Finding the share of Zn replaced by Cd at which ZnO (wurtzite) reaches a target transverse speed of sound

Target: a transverse speed of sound of 1.69 km/s (tolerance 0.05 km/s) for ZnO (wurtzite), to be reached by adjusting the share of Zn replaced by Cd. Method PBEsol, code unnamed. The available settings are 0, 33.3, 50, 83.3 and 100 %, and runs at any other setting are not possible.

At 33.3 %, the result is 2.23 km/s.

Since one run cannot show the direction, and the value is above the target, the next run is at 83.3 %. It yields 1.71 km/s. This matches the target within tolerance. Two runs in total.